The aim is to find, among 9 crystals that contain nitrogen, one with a band gap of 2.98 eV, within 0.10 eV. Candidates are calculated one at a time with PBE+D3 in Quantum ESPRESSO. r2SCAN was used beforehand to relax the crystal structures. Below, the known mean atomic mass is given for each candidate.

\begin{tabular}{lr}
\hline
candidate & mean atomic mass (u) \\
\hline
Si3As3N (P6\_3/m) & 46.1 \\
KNO3 (R3m) & 20.2 \\
AlB3AsPN2 (Cm) & 24.2 \\
Zn3Al2N4 (C2/c) & 34.0 \\
Mg3Al2N4 (C2/c) & 20.3 \\
MgZn5Al4N8 (C2) & 31.7 \\
Mg5ZnAl4N8 (P1) & 22.6 \\
Mg3Zn3Al4N8 (C2) & 27.2 \\
AlB3P2N2 (Imm2) & 18.7 \\
\hline
\end{tabular}

In earlier results for crystals that contain nitrogen, crystals with a higher mean atomic mass mostly show a smaller band gap, and the candidates are chosen accordingly. First, Zn3Al2N4 is calculated, giving 1.34 eV. Since the result is too low, KNO3 is chosen for its lower mean atomic mass (20.2 u). It gives 3.05 eV. With the target of 2.98 eV met within the tolerance, this crystal is the one that was looked for.